For VTlAgF6 (F-43m), the biaxial strain in the (111) plane is varied until the volume per atom reaches 16.75 Å³ within 0.02 Å³, with each run calculated by r2SCAN in VASP. At settings other than -4.5, -3, -1.5 and 0 %, no runs could be done.

The first run, at 0 %, gives 17.12 Å³. Up to this point the value was too high. It is known that stretching a crystal usually gives it more volume, so the search moved to -1.5 % and obtained 17.03 Å³. This moved toward the target without reaching it, so we go further to -3 %, which gives 16.91 Å³. From a straight line through the last two runs, the target should be reached near -5.0 %. The run at -4.5 %, the nearest available setting, gives 16.76 Å³. This is within the tolerance, so the search ended after four runs.